## A beginner's guide to choosing among crystals that contain copper by bulk modulus

Our question: among 11 crystals that contain copper, which one has a bulk modulus of 192 GPa, to within 6 GPa? Each candidate is calculated separately with PET-MAD-S 1.6 in UPET. Earlier calculations give the formation energy for every candidate, as shown in the following table.

| candidate | structure | formation energy (eV/atom) |
|---|---|---|
| Cu2AgPt | Pmm2 | -0.0079 |
| NaCuSi | P6_3/mmc | 0.1291 |
| Cu3Pt2 | R-3m | -0.0466 |
| Cu5TeS4 | Cm | -0.2525 |
| Ti2AlCu | I4/mmm | -0.2697 |
| Cu2AuAsTe4 | P-42m | -0.0224 |
| Cu2RuMo | P4/mmm | 0.3409 |
| Cu4IBr3 | P-43m | -0.3914 |
| NaCuICl | P4/mmm | -1.0162 |
| ZnCuSn | Fmmm | 0.0698 |
| LiCuBrCl | P3m1 | -1.1902 |

For crystals that contain copper, earlier results suggest that a higher formation energy usually goes with a higher bulk modulus. This helps us decide which candidate to try.

Our first calculation is for Cu2AuAsTe4, with a result of 53 GPa. Since the value falls short, we look for a higher formation energy. Cu2RuMo has 0.3409 eV/atom, and its result is 188 GPa. After two runs, we have our answer: Cu2RuMo, with 188 GPa, meets the target of 192 GPa.